Goal: a volume per atom of 10.59 Å³ (within 0.02 Å³) for W3Mo5N8 (Cm), to be reached by adjusting the biaxial strain in the (001) plane. All runs used PBE in VASP 6.6.1. Runs were possible only at 0, +1, +2 and +3 %.

A first calculation at +1 % gave 10.33 Å³. Result too low. Because stretching a crystal usually gives it more volume, the search moved to +2 %, which returned 10.46 Å³. A straight line through the last two runs reached the target at about +3.0 %. The nearest available setting was +3 %, which gave 10.59 Å³. This result was close enough to the target of 10.59 Å³, within the tolerance, and the search was finished.